Let's find which biaxial strain in the plane normal to [001] brings the energy above the undeformed crystal of TlBiS2 (R-3m) to 3.9 meV/atom, within 0.5 meV/atom. The calculations use PBEsol in the unnamed plane-wave code. We can only run the calculation at a fixed set of settings, namely +0.6, +1.2, +1.8, +2.4 and +3 %.

Starting at +1.2 %, the result is 1.8 meV/atom. The value so far is too low. We know that the energy rises as the crystal is deformed further, so the next setting should lie on the side that corrects this. That points to +1.8 %, which gives 3.9 meV/atom. This result is within the tolerance, which ends the search.